This section determines the biaxial strain in the (001) plane for which Zn2CdO3 (Cmc2_1) has a band gap of 0.178 eV, with a tolerance of 0.004 eV. The calculations were done with GPAW at the PBE level. Runs are limited to -2, -1, 0, +1 and +2 %.

At 0 %, the calculated value is 0.226 eV. Too high. With a single point the direction is undetermined, so +2 % is tried next and gives 0.259 eV. The linear estimate is −2.9 %. The next run is therefore at −2 %, and it gives 0.177 eV. The result is within the tolerance, so no further runs are needed. Total: three runs.

For reference, the runs are tabulated below in the order in which they were carried out.

| strain (%) | band gap (eV) |
|---|---|
| 0 | 0.226 |
| 2 | 0.259 |
| −2 | 0.177 |